To identify which of 15 films with (110) faces has an ionisation energy of 4.418 eV within 0.100 eV, we calculate the candidates one at a time with PBEsol in VASP 6.6.1.

The following table gives the band gap of each candidate as obtained in earlier calculations.

| candidate | crystal structure | film | band gap (eV) |
|---|---|---|---|
| SnPb4Se5(110) | I4/mmm | 9.1 Å | 0.5 |
| InP(110) | zinc blende | 16.7 Å | 1.0 |
| InCuSe2(110) | I-42d | 10.2 Å | 0.5 |
| SnSeS(110) | Imma | 5.3 Å | 1.0 |
| ScPO4(110) | I4_1/amd | 7.0 Å | 4.2 |
| BeSiAs2(110) | I-42d | 15.1 Å | 0.3 |
| AgI(110) | rock salt | 6.3 Å | 0.3 |
| ZnO(110) | zinc blende | 11.3 Å | 1.0 |
| ZrO2(110) | I4_1/amd | 5.7 Å | 3.9 |
| GeS2(110) | I-42d | 7.9 Å | 1.9 |
| HfTiO4(110) | I4_1/amd | 9.5 Å | 3.1 |
| RbCl(110) | CsCl type | 16.5 Å | 4.4 |
| Rb2Na3I5(110) | – | 11 Å, Rb at the surface | 3.2 |
| Sn(110) | diamond | 4.6 Å, H-capped | 1.3 |
| AlGaInSb2P(110) | C222_1 | 11.5 Å | 0.7 |

We rely on earlier results for films with (110) faces, in which a larger band gap mostly accompanies a higher ionisation energy, to select among the candidates.

1. We start with Sn(110), whose ionisation energy comes out at 4.886 eV.
2. This is too high, so we turn to a crystal with a smaller band gap: AlGaInSb2P(110), with 0.7 eV, gives 4.430 eV.

This crystal meets the requirement, and no further candidates need checking.